# Target volume per atom for AlGaAsN (P3m1): a search over the biaxial strain in the (0001) plane

At which biaxial strain in the (0001) plane does the volume per atom of AlGaAsN (P3m1) come to 17.29 Å³, within 0.05 Å³? I answered this with calculations using PBE in VASP 6.6.1. Only -2, -1, 0, +1 and +2 % can be used as settings.

The first run, at +2 %, gives 17.42 Å³. I found the value to be too high. As stretching a crystal usually gives it more volume, the next setting to try was 0 %, and it gave 16.92 Å³. With the target between the values at 0 % and +2 %, I chose +1 %, which lies between these settings, and obtained 17.17 Å³. I could not find a setting within the tolerance. The target of 17.29 Å³ falls between the results for the adjacent settings +1 % and +2 %. The nearest result is that of +1 %, 17.17 Å³. Linear interpolation between the two gives an estimate of about +1.5 % for the target.